Problem: among 12 crystals that contain thorium, find one with a density of states near the Fermi level within 0.04 states/eV per atom of 0.71 states/eV per atom. Method: r2SCAN+D3(BJ)-ATM, in the unnamed code, calculating one candidate after another. Earlier calculations give the mean nearest-neighbour distance of each candidate, listed in the table below.

```
candidate          mean nearest-neighbour distance (Å)
ThSb (CsCl type)                                  3.33
ThBi (CsCl type)                                  3.40
Th2In (I4/mcm)                                    3.21
ThAs (CsCl type)                                  3.15
ThLuAl6 (P-6m2)                                   2.82
ThGaSi (I-4m2)                                    2.65
ThCu2Si2 (I4/mmm)                                 2.54
Th2Tl (I4/mcm)                                    3.24
Th2Al (I4/mcm)                                    3.08
ThP (CsCl type)                                   3.07
Th2Ag (I4/mcm)                                    3.10
ThSn (CsCl type)                                  3.35
```

For crystals that contain thorium, earlier results suggest that the density of states near the Fermi level tends to be higher when the mean nearest-neighbour distance is larger. We let this guide the search.

1. For the first candidate, Th2Tl, we obtain a density of states near the Fermi level of 0.97 states/eV per atom.
2. Too high. We therefore choose Th2Al, whose mean nearest-neighbour distance is smaller (3.08 Å), and find 0.86 states/eV per atom.
3. The linear estimate from the last two results is a mean nearest-neighbour distance of about 2.86 Å. We take ThLuAl6, whose mean nearest-neighbour distance of 2.82 Å is nearest, and obtain 0.21 states/eV per atom.
4. From a straight line through the last two results we estimate a mean nearest-neighbour distance of 3.02 Å. The nearest candidate left is ThP, with 3.07 Å, giving 0.72 states/eV per atom.

This crystal meets the requirement, and we stop here after four runs.